Selection by mean nearest-neighbour distance among crystals that contain caesium

The mean nearest-neighbour distance of 9 crystals that contain caesium is calculated one candidate at a time, with PBEsol in VASP 6.6.1, until one comes within 0.05 Å of 2.24 Å. The candidates and their known mean atomic mass are listed below.

```
candidate	structure	mean atomic mass (u)
CsAu2Br3	Cmcm	128
Cs3RbCl4	Pm-3m	78
CsRbYTlCl6	F-43m	72
Cs2AlInCl6	Fm-3m	62
Cs4Br3Cl	Im-3m	101
Cs2CoCuF6	Fm-3m	50
Cs4ZnHgCl8	Pm	77
CsRb5Au2Ge8	Pmm2	96
CsReO4	I4_1/amd	64
```

The choice was guided by a trend found in earlier results for crystals that contain caesium: where the mean atomic mass is higher, the mean nearest-neighbour distance is mostly larger as well.

The search begins with Cs2AlInCl6, which gives 2.68 Å. The value exceeds the target. The next candidate therefore has a lower mean atomic mass: Cs2CoCuF6, at 50 u, which gives 2.22 Å. This crystal is therefore the one sought.